The question is which biaxial strain in the (001) plane brings the mean nearest-neighbour distance of ZrHfNbN3 (I4mm) to 2.222 Å, with a tolerance of 0.001 Å. It is answered with PET-MAD-S 1.6 calculations in UPET 0.3.1. The available settings are limited to -0.8, 0, +0.8 and +1.6 %.

A first run at 0 % yields 2.214 Å. The next run uses +0.8 % and gives 2.218 Å. It was chosen because the value so far is too low and stretching a crystal usually moves its atoms apart. A linear estimate based on the last two runs gives roughly +1.60 %. The next run uses +1.6 %, nearest to that, and yields 2.222 Å. The value falls inside the tolerance, which ends the search.